## Adjusting the pressure to set the mean nearest-neighbour distance of Si7Ge2Sn7 (P3m1)

We seek the pressure at which Si7Ge2Sn7 (P3m1) has a mean nearest-neighbour distance of 2.524 Å, to within 0.002 Å, and determine it with PBEsol calculations in GPAW. We are restricted to the settings 0, 1, 2, 3 and 4 GPa, since these are the only ones for which calculations can be run.

The first run, at 4 GPa, gives 2.480 Å. It helps here to recall that pressure usually brings the atoms closer together. The value obtained so far is too low, so the next run uses 3 GPa, on the side this indicates, and yields 2.489 Å. The last two runs, joined by a straight line, point to roughly -0.9 GPa. At 0 GPa, the nearest available setting, the result is 2.523 Å. With this result inside the tolerance, the search is complete. It took three runs.